Finding the right strain along [1-100] under uniaxial stress for a chosen minimum direct gap in Mg2GeSnO6 (R3)

The aim is to find the strain along [1-100] under uniaxial stress that gives Mg2GeSnO6 (R3) a minimum direct gap of 3.251 eV, within 0.006 eV. This is worked out with a series of calculations using PBEsol in VASP. Results can be obtained for -1.6, -0.8, 0, +0.8 and +1.6 % and nothing in between.

We start at 0 % and get 3.294 eV. The value is above the target, and it is not yet clear which way the setting should change. At +1.6 % the result is 3.208 eV. A straight line through the last two runs reaches the target at about +0.80 %. The nearest available setting is +0.8 %, which gives 3.255 eV. That is within the tolerance, so the search ends here after three runs.

For reference, here are all the runs, in the order they were carried out.

```
strain (%)  minimum direct gap (eV)
0                             3.294
1.6                           3.208
0.8                           3.255
```